Which of 13 crystals that contain barium reaches a basal-plane product of resistivity and mean free path of 18.2 ×10⁻¹⁶ Ω m², within 0.4 ×10⁻¹⁶ Ω m²? Candidates are calculated one after another with r2SCAN in the unnamed plane-wave code.

The volume per atom of each candidate is known from earlier calculations and is listed below.

```
candidate	structure	volume per atom (Å³)
BaMgAl3	I-4m2	25.213
BaMgIn3	I-4m2	29.515
BaRh2As2	I4/mmm	21.396
BaAlGe	P-6m2	28.483
BaAuSi2Ge	I4mm	21.506
BaGa3Pt	I4mm	21.835
BaAlSi	P-6m2	27.900
BaAlGa	P-6m2	29.996
BaRu2As2	I4/mmm	21.490
BaRu2P2	I4/mmm	19.930
BaMgGa3	I-4m2	23.665
BaNi2P2	I4/mmm	18.353
BaGa3Cu	I4mm	21.291
```

For crystals that contain barium, earlier results link a larger volume per atom to a larger basal-plane product of resistivity and mean free path in most cases. This trend guides which candidate comes next.

1. First run: BaAlGa, giving 20.1 ×10⁻¹⁶ Ω m².
2. The value is too high. BaAlGe, whose volume per atom is smaller at 28.483 Å³, gives 18.1 ×10⁻¹⁶ Ω m².

That meets the target within the tolerance. This crystal is the one sought, and the search ends here.